# Biaxial strain in the (10-10) plane needed to reach a target minimum direct gap for GaIn2N3 (P-3m1)

Goal: find the biaxial strain in the (10-10) plane at which GaIn2N3 (P-3m1) has a minimum direct gap of 0.80 eV within 0.02 eV, using LDA calculations in VASP. At settings other than 0, +0.75, +1.5 and +2.25 %, no runs can be done.

Starting at 0 % yields 0.91 eV. With the first run at a limit of the range and its value too high, the remaining choices all lie on one side. The run at +0.75 % yields 0.80 eV. The target of 0.80 eV is met within the tolerance, and the search is complete after two runs.